The question for GeSnF8 (C2/m) is at which strain along [010] under uniaxial stress its mean nearest-neighbour distance reaches 1.8702 Å, within 0.0007 Å. I am answering it with PBE+D3(BJ) calculations in the unnamed code. My runs are restricted to -1, 0, +1 and +2 %.

At −1 % I get 1.8619 Å.

The value so far was too low. Since stretching a crystal usually moves its atoms apart, I moved to 0 %, on the side this points to, and obtained 1.8651 Å.

On a linear estimate through the last two runs, the target lies at about +1.6 %. I used +2 %, the nearest available, and obtained 1.8716 Å.

The runs at 0 % and +2 % lie on either side of the target. At +1 %, between the two, I get 1.8683 Å.

The results for +1 % and +2 %, two neighbouring settings, bracket the target of 1.8702 Å, but both are outside the tolerance, so the search ends without a match. My closest result is 1.8716 Å, for +2 %. A straight line between the two results meets the target at about +1.6 %.